Finding the biaxial strain in the (0001) plane that gives Zr (hcp) a chosen minimum optical phonon frequency

What biaxial strain in the (0001) plane gives Zr (hcp) a minimum optical phonon frequency of 30 cm⁻¹, within 2 cm⁻¹? LDA calculations in CP2K 2026.2 provide the answer. The choice is limited to -3.6, -2.4, -1.2 and 0 %, since runs are possible only there.

The first result, at -2.4 %, is 35 cm⁻¹. This is too high, and one run does not show which way to go, so a second run follows at -1.2 %. It gives 43 cm⁻¹. A linear estimate from the last two runs puts the target near -3.1 %. The closest available setting is -3.6 %, which gives 23 cm⁻¹. No setting meets the target of 30 cm⁻¹. It lies between the results for -3.6 % and -2.4 %, and the closer of these is -2.4 % with 35 cm⁻¹. Linear interpolation places the target near -2.9 %.